# Searching over the share of Ge replaced by Si for a target formation energy in Li2La2Ge3 (Cmcm)

The task is to find the share of Ge replaced by Si at which Li2La2Ge3 (Cmcm) has a formation energy of −0.6690 eV/atom, allowing a deviation of 0.0030 eV/atom. To do so, we perform calculations with PBEsol in VASP. The calculations can be carried out only at the following settings: 0, 16.7, 66.7, 83.3 and 100 %.

A first calculation is made at 83.3 %. The result is −0.6624 eV/atom. Because the value is too high and one run gives no sense of direction, we make a second run, at 16.7 %. This gives −0.7435 eV/atom.

The runs at 16.7 % and 83.3 % lie on either side of the target. We therefore choose 66.7 %, which lies between them, and obtain −0.6710 eV/atom. The result meets the target of −0.6690 eV/atom within the tolerance, and no further runs are needed.